Our question concerns Sn3Te2Se (P-3m1): for which strain along [0001] under uniaxial stress is its uniaxial stress equal to −0.43 GPa, within a tolerance of 0.05 GPa? We answer it by calculation, using VASP with PBEsol. The available settings are limited to -1, -0.5, +0.5 and +1 %, and the answer must be sought among these.

We begin at +0.5 % and obtain 0.23 GPa.

The current value is too high. From physics we expect the following: more stretching needs more tensile stress. Following this, we continue with −0.5 % and obtain −0.23 GPa.

Assuming a straight line through the two most recent points, we expect the target at about −0.93 %. The run at −1 %, the nearest available setting, gives −0.46 GPa.

The value agrees with the target of −0.43 GPa within the tolerance, which concludes the search after three runs.

Each run mentioned in this section appears in the table below, in chronological order.

```
strain (%)  uniaxial stress (GPa)
0.5                          0.23
−0.5                        −0.23
−1                          −0.46
```